One of 9 crystals that contain oxygen is wanted with a minimum direct gap of 4.7 eV, within 0.1 eV. Candidates are calculated one at a time with HSE06@PBE, using GPAW. The geometry of each crystal came from an earlier relaxation with PBE, a method other than the one used for the values here.

The mean atomic mass of all candidates is already available and is shown below.

\begin{tabular}{lrr}
\hline
candidate & structure & mean atomic mass (u) \\
\hline
SiO2 & I4/mmm & 20.0 \\
Na3NbO8 & I-42m & 24.2 \\
LiNbO3 & Cmcm & 29.6 \\
Pb2Br2O & Cmmm & 118.0 \\
NbBiO4 & P2/c & 61.0 \\
NbAlO4 & I4\_1/a & 30.6 \\
La4N2O3 & Pnnm & 70.2 \\
CO2 & P6\_222 & 14.7 \\
NaTaO3 & Pnma & 50.4 \\
\hline
\end{tabular}

Past results for crystals that contain oxygen suggest that a higher mean atomic mass mostly comes with a smaller minimum direct gap. The search leans on that tendency when picking candidates.

1. For Na3NbO8, the first crystal tried, the result is 5.1 eV.
2. Since the value is above the target, the search moves to a crystal with a higher mean atomic mass, namely NbAlO4 (30.6 u), which gives 5.1 eV.
3. That is too high, so the next candidate should have a higher mean atomic mass: NaTaO3, with 50.4 u. It gives 4.4 eV.

After three runs, the search ends without a match. Judging by the results gathered so far and the rule that steered the search, the crystal we are looking for should have its mean atomic mass somewhere between 30.6 u and 50.4 u, yet none of the candidates still untried falls in that window. The nearest result came from NaTaO3, at 4.4 eV.